There are 11 crystals of space group Cm to choose from. We want a band gap of 3.2 eV, with a tolerance of 0.1 eV. The unnamed code computes one candidate at a time with r2SCAN. For every candidate, the mean atomic mass is already known. It is listed below.

```json
[
  {"candidate": "B4C", "mean atomic mass (u)": 11},
  {"candidate": "Ga3BAs4", "mean atomic mass (u)": 65},
  {"candidate": "Ga3AlAs4", "mean atomic mass (u)": 67},
  {"candidate": "TiSi3O8", "mean atomic mass (u)": 22},
  {"candidate": "MgO", "mean atomic mass (u)": 20},
  {"candidate": "YAl7N8", "mean atomic mass (u)": 24},
  {"candidate": "Zn7BeO8", "mean atomic mass (u)": 37},
  {"candidate": "GaInN2", "mean atomic mass (u)": 53},
  {"candidate": "BeSe", "mean atomic mass (u)": 44},
  {"candidate": "AlB3P4", "mean atomic mass (u)": 23},
  {"candidate": "BaTiO3", "mean atomic mass (u)": 47}
]
```

For crystals of space group Cm, mean atomic masses and band gaps mostly move in opposite directions in earlier results. So a higher mean atomic mass points to a smaller band gap. The choice follows this rule.

First candidate: AlB3P4, with a band gap of 0.8 eV. This is too low. So a crystal with a lower mean atomic mass comes next. That is B4C, with a mean atomic mass of 11 u. It gives 3.2 eV. That is the crystal we wanted. The search took two runs.